Which strain along [010] under uniaxial stress gives TiNbSi2 (Immm) a Fermi velocity of 5.569 ×10⁵ m/s, within 0.005 ×10⁵ m/s, is the question here, and calculations with r2SCAN in the unnamed code settle it. The crystal structures rest on a relaxation with PBEsol, carried out before the present calculations. We restrict the runs to -3.6, -2.4, -1.2 and 0 %, and no intermediate settings are computed.

We begin at 0 % and obtain 5.667 ×10⁵ m/s. With the first run at the edge of the range and its value too high, every remaining candidate lies on one side. The search turns to -1.2 % and obtains 5.610 ×10⁵ m/s. The linear estimate from the last two runs points to about -2.1 %. We run the nearest available setting, -2.4 %, and obtain 5.602 ×10⁵ m/s.

Still short of the target after a step in the right direction, the search proceeds to -3.6 % and finds 5.567 ×10⁵ m/s. This is within the tolerance of the target value, so the search ends. An interpolation between the runs locates exactly 5.569 ×10⁵ m/s near -3.53 %.